For TiSiC2 (P3m1), the aim is a band gap of 1.93 eV, within 0.01 eV. The question is what strain along [0001] under uniaxial stress gets there, and HSE06 calculations in Quantum ESPRESSO 7.5 answer it. These values rest on structures that had already been relaxed with a different method, PBE. The calculations can only be run at a fixed set of settings: -3, -2, -1 and 0 %.

To begin with, a calculation at 0 % yields 1.86 eV. With the first run at a limit of the range and its value too low, the remaining candidates all lie on one side. Trying -2 % next gives 2.01 eV. Going by a straight line through the last two runs, the target should be near -0.9 %. The nearest setting, -1 %, produces 1.94 eV. That meets the target within the tolerance, so no further runs are needed.